This section searches 8 crystals that contain tin for one with a bulk modulus of 177.2 GPa, to within 4.0 GPa. Candidates are calculated one at a time with MACE-MPA-0 in MACE. Earlier calculations give the volume per atom for each candidate, as shown in the following table.

```
candidate,structure,volume per atom (Å³)
MgSnPb4Te6,P-3m1,33.5
Cu4SiSnO8,I-4,12.5
InNi6Sn,P4/mmm,13.0
SiGe7Sn2C10,C2,12.9
HfZn2SnO6,P2_1/c,11.5
Ni3Cu3Sn2,Pmm2,13.6
CuAg2Sn,Pm,17.8
Ba2GeSnO6,P4/mmm,13.6
```

Among crystals that contain tin, earlier results show that those with a larger volume per atom mostly have a lower bulk modulus. This trend guided the choice of candidates.

As a starting point, Ni3Cu3Sn2 is calculated, giving a bulk modulus of 133.2 GPa. Since the result lies below the target, the next candidate should have a smaller volume per atom. This is HfZn2SnO6, with 11.5 Å³, and its calculation gives 177.1 GPa. This value meets the target within the tolerance, so this crystal is the one being looked for.